**Finding a chosen bulk modulus among crystals of space group Imm2**

Which of 11 crystals of space group Imm2 has a bulk modulus of 190 GPa, within 6 GPa? The bulk modulus is calculated for one candidate at a time. The calculations use PET-OMat-S in UPET.

Earlier calculations give the mean nearest-neighbour distance of each candidate. The table lists them.

```
candidate      mean nearest-neighbour distance (Å)
BeHg2S3                                       2.28
V2CrRh5                                       2.62
GaIn2As2N                                     2.29
Al2GaAs3                                      2.48
Mg2ZnCd4HgTe8                                 2.79
Ga2InN3                                       2.00
SiGe7Sn2                                      2.52
Eu2MnCrBi4                                    3.12
Hf2SiPbO8                                     1.93
AlGa2As2P                                     2.42
Ga3SbPN                                       2.27
```

The choice is guided by earlier results. In crystals of space group Imm2, the mean nearest-neighbour distance and the bulk modulus mostly move in opposite directions. A larger mean nearest-neighbour distance points to a lower bulk modulus.

1. First comes Ga3SbPN. Its result is 73 GPa.
2. Too low. The next candidate needs a smaller mean nearest-neighbour distance. That is Hf2SiPbO8, at 1.93 Å. Its result is 187 GPa.

This crystal meets the target of 190 GPa. The search is complete.